Finding a given mean nearest-neighbour distance among crystals of two elements

Which of 9 crystals of two elements has a mean nearest-neighbour distance of 2.821 Å, within 0.040 Å? I calculated the mean nearest-neighbour distance for one candidate at a time, using LDA in CP2K 2026.2. Each candidate's mean atomic mass is known beforehand and listed here.

| candidate | mean atomic mass (u) |
|---|---|
| Ga3Tl5 (C2/m) | 153.9 |
| CaCd3 (Cu3Au type) | 94.3 |
| Ni3Pb2 (R-3m) | 118.1 |
| Si7C (Amm2) | 26.1 |
| InP (NiAs type) | 72.9 |
| ScP (zinc blende) | 38.0 |
| ZnO (zinc blende) | 40.7 |
| ZrGe (Pnma) | 81.9 |
| Sb2S3 (P-3m1) | 67.9 |

Earlier results for crystals of two elements show that those with a higher mean atomic mass mostly have a larger mean nearest-neighbour distance. I used this to choose the candidates.

Si7C comes first. The calculation gives 2.119 Å. The value is too low, so a higher mean atomic mass is needed. ZrGe, at 81.9 u, gives 2.655 Å. A linear estimate through the last two results puts the mean atomic mass at about 99.2 u. The nearest remaining crystal, CaCd3 at 94.3 u, gives 3.182 Å. No crystal was found. Given the results so far and the rule that set the order of the search, the window for the mean atomic mass is 81.9 u to 94.3 u. None of the remaining candidates lies in that window. The closest result: ZrGe, with 2.655 Å.